Goal of this workflow: among 10 crystals of four elements, find one whose estimated Vickers hardness is within 0.5 GPa of 6.0 GPa. The candidates are calculated one at a time in VASP 6.6.1 at the PBEsol level.

For reference, the candidates and their mean nearest-neighbour distances from earlier calculations are:

```
candidate           mean nearest-neighbour distance (Å)
AlGa2InSb4 (Pm)                                  2.6721
GaIn5SbP5 (P3m1)                                 2.5257
AlGa2BN4 (P-42m)                                 1.7414
AlGa4AsP4 (Imm2)                                 2.3692
Ga4SbAsP2 (Pmm2)                                 2.4197
Ga4Sb2AsP (Pm)                                   2.4510
Al2GaAsP2 (P3m1)                                 2.3797
B3SbAsP (P3m1)                                   2.0431
Al3In2As3P2 (Imm2)                               2.4579
Al2Ga2Sb3P (Pm)                                  2.5188
```

Among crystals of four elements, a larger mean nearest-neighbour distance has mostly gone with a lower estimated Vickers hardness in earlier results, and the search uses this to choose candidates.

The first candidate is Al3In2As3P2, and its estimated Vickers hardness comes out at 5.4 GPa. That is too low, so we move to a crystal with a smaller mean nearest-neighbour distance: Ga4SbAsP2, at 2.4197 Å. It gives 6.6 GPa. The result is above the target. Next is Ga4Sb2AsP, whose mean nearest-neighbour distance is larger at 2.4510 Å, and it comes out at 5.7 GPa. This is the crystal we were looking for, and the search ends here.